We search 10 crystals of space group Cm for one with a mean nearest-neighbour distance of 2.46 Å to within 0.02 Å. Candidates are calculated one after another using PET-OMat-S in UPET. Each candidate's mean atomic mass is available beforehand and is shown below.

| candidate | mean atomic mass (u) |
|---|---|
| SiGe4Sn5 | 91.22 |
| Al6AsN5 | 25.57 |
| Sn4Se3S5 | 72.67 |
| Al5In3P8 | 45.45 |
| Cs2LiSbIBr5 | 92.09 |
| Al2GaB3As6 | 50.47 |
| TaNbP4 | 66.29 |
| MgZnCd6Se5S3 | 78.45 |
| Y3Ga2InN6 | 50.42 |
| Al3Ga2In3P7N | 49.73 |

Earlier results for crystals of space group Cm show that those with a higher mean atomic mass mostly have a larger mean nearest-neighbour distance. This tendency guides the choice among the candidates. The search begins with Al6AsN5. Its mean nearest-neighbour distance is 1.94 Å. With the result below the target, we continue with TaNbP4, whose mean atomic mass is higher at 66.29 u. It gives 2.47 Å. With this result, the crystal sought has been found, after two runs in total.